### Searching crystals that contain nitrogen for a given density

The target is a density of 11.29 g/cm³, with a tolerance of 0.30 g/cm³, among 11 crystals that contain nitrogen. Each candidate is calculated separately with PET-OMat-S in UPET.

The table below gives the known mean atomic mass of each candidate.

```
candidate,mean atomic mass (u)
Mn3Co3Ni2N2 (Pmmm),49
Nb4BP2N (P-6m2),57
BaHfN2 (P4/nmm),86
TiCrN2 (P-3m1),32
ZnCo3N (Pm-3m),51
Hf4Mo2BN (P-3m1),116
Ta7NbC2N2 (Pm),118
GaIn2AsN2 (Imm2),67
Sc6In2CN (Fm-3m),53
AlIn2As2N (Imm2),70
ZrSi2N3 (P-3m1),32
```

In earlier results for crystals that contain nitrogen, the mean atomic mass and the density mostly rise together. A higher mean atomic mass therefore points to a higher density, and that guides the choice.

For Ta7NbC2N2, the first candidate, the result is 14.17 g/cm³. The last result lies above the target. Going to a lower mean atomic mass, the choice is BaHfN2 with 86 u, giving 7.82 g/cm³. To bring the value up, the next candidate has a higher mean atomic mass: Hf4Mo2BN (116 u). The result is 12.02 g/cm³. The closest we got was 12.02 g/cm³ for Hf4Mo2BN. Based on the computed values and the rule the search followed, the mean atomic mass we are looking for should lie between 86 u and 116 u. There is no untried candidate in that range, so the search stops here.